# Finding, among crystals of space group Imm2 that contain antimony, a crystal that meets a required minimum direct gap

The task is to find one of 8 crystals of space group Imm2 that contain antimony whose minimum direct gap is 1.577 eV, within 0.050 eV. The minimum direct gap is obtained from calculations with LAK in VASP 6.6.1, made for a single candidate at a time. It should be said that the structures were not relaxed in these calculations but had been relaxed beforehand with r2SCAN.

The table below lists the mean atomic mass, already known, for each of the candidates.

```
candidate   mean atomic mass (u)
B5Sb3As2                      57
GaIn2Sb3                     111
Ga3Sb2As                      88
Ga3In2Sb5                    105
In3SbAsP                      95
AlGa2Sb2As                    81
Al5SbAs2P2                    47
Al4GaSb5                      79
```

Earlier results for crystals of space group Imm2 that contain antimony show that those with a higher mean atomic mass mostly have a smaller minimum direct gap. This guides the choice among the candidates.

1. A first calculation, for In3SbAsP, gives 0.462 eV.
2. As the last result is too low, we move to Al5SbAs2P2, whose mean atomic mass is lower at 47 u, and obtain 1.648 eV.
3. Taking the last two results as lying on a straight line, one expects the target near a mean atomic mass of 50 u. We therefore calculate B5Sb3As2, whose mean atomic mass of 57 u is the closest left, and obtain 1.202 eV.

With the value of 1.648 eV for Al5SbAs2P2 as the nearest result, the search has reached its end. What has been computed so far, read together with the rule that shaped the search, requires a mean atomic mass between 47 u and 57 u. Among the candidates still untried, none has a mean atomic mass in that range.